The question is at which strain along [0001] under uniaxial stress the maximum zone-centre phonon frequency without LO shift of AlBN2 (R3m) comes to 1002.1 cm⁻¹, within 1.0 cm⁻¹. It is settled by PBEsol calculations run in VASP. We can run at -0.5, 0, +0.5 and +1 %, nothing in between.

The first run, at 0 %, gives 1021.7 cm⁻¹.

Too high, with no direction known from one run. Second run at −0.5 %: 1031.3 cm⁻¹.

By a straight line through the last two points, the target lies at about +1.02 %. The run at +1 %, the closest setting available, gives 1002.2 cm⁻¹.

Target reached within the tolerance after three runs, so no further runs are needed.